Screening films with (11-20) faces by surface energy

A surface energy of 2.041 J/m², within 0.030 J/m², is wanted from one of 11 films with (11-20) faces. Calculations with EAM in LAMMPS test the candidates one after another.

Earlier calculations give the mean nearest-neighbour distance of each candidate:

```
candidate      crystal structure   film  mean nearest-neighbour distance (Å)
Al2Cu(11-20)           CdI2 type  5.7 Å                                 2.52
AlNi(11-20)                 R-3m  6.8 Å                                 2.47
AgW2(11-20)            CdI2 type  4.6 Å                                 2.71
Ag3Au(11-20)                R-3m  5.9 Å                                 2.76
Zr(11-20)                    hcp  4.8 Å                                 3.02
CoNiPd(11-20)               P3m1  7.8 Å                                 2.49
FeCoNi(11-20)               P3m1  3.8 Å                                 2.44
CoCu(11-20)                 R-3m  8.6 Å                                 2.49
Cu(11-20)                    hcp  7.7 Å                                 2.52
AgPt(11-20)                 R-3m  5.6 Å                                 2.64
Al6Ag(11-20)                 R-3  3.8 Å                                 2.70
```

Earlier results on films with (11-20) faces show mean nearest-neighbour distance and surface energy moving in opposite directions in most cases. So a larger mean nearest-neighbour distance points to a lower surface energy.

AgW2(11-20) is tried first. Its surface energy is 1.600 J/m².

That is too low. So we take a crystal with a smaller mean nearest-neighbour distance: CoCu(11-20), at 2.49 Å. It gives 1.986 J/m².

With a straight line through the last two results, we expect the target near a mean nearest-neighbour distance of 2.46 Å. We take AlNi(11-20) (2.47 Å) and get 1.732 J/m².

The rule of thumb failed for AlNi(11-20). Its result is further from the target, so mean nearest-neighbour distance is not the whole story. The search continues. Since the value is too low, the next candidate has a smaller mean nearest-neighbour distance. That is FeCoNi(11-20), with 2.44 Å. Its result is 2.055 J/m².

The target was 2.041 J/m², and this crystal meets it. We stop after four runs.